# Selecting from crystals that contain lithium by minimum direct gap

This section searches 16 crystals that contain lithium for a minimum direct gap of 4.03 eV, with a tolerance of 0.10 eV. We compute the minimum direct gap of one candidate after another with PBE in SIESTA 5.4.2. All structures enter these calculations after a prior relaxation with PBEsol.

For every candidate the mean atomic mass is already known. The table gives it.

```
candidate              mean atomic mass (u)
Li3AuSe2 (Cmme)                        62.6
LiLaW2Se8 (I-4)                        95.4
LiLu4AlSe8 (F-43m)                     97.5
Li3TlSe2 (Cmme)                        63.9
Li7NbO6 (R3)                           17.0
NaLiB2H8 (Amm2)                         5.0
LiLa4AuO8 (Cmmm)                       63.4
NaLiTa2O6 (R3)                         48.8
Li2La2Ti3O10 (I4/mmm)                  35.0
NaLiNb2O6 (R3)                         31.2
SrLi2TaNbO7 (I4mm)                     40.6
LiBeAs (P4/nmm)                        30.3
Li4PC2N3 (Amm2)                        12.5
LiGaSeS (Pmn2_1)                       46.9
NaLi3Se2 (Cmme)                        33.6
LiTaO3 (R3c)                           47.2
```

The choice of the next candidate follows a trend seen in earlier results for crystals that contain lithium: a higher mean atomic mass mostly comes with a smaller minimum direct gap.

The first candidate is LiLaW2Se8, and its minimum direct gap comes out as 0.44 eV. We are below the target and move to SrLi2TaNbO7, whose mean atomic mass of 40.6 u is lower. This gives 2.02 eV. The value lies below the target. We therefore choose NaLiB2H8, with a lower mean atomic mass of 5.0 u, and obtain 6.70 eV. From a linear estimate through the last two points, the target requires a mean atomic mass near 25.3 u. The nearest remaining candidate is LiBeAs, at 30.3 u, which gives 1.40 eV. A straight line through the last two results puts the target at a mean atomic mass of about 17.7 u. Among the remaining candidates, Li7NbO6 comes nearest (17.0 u), and it gives 4.02 eV. The crystal therefore satisfies the condition, and the search stops here.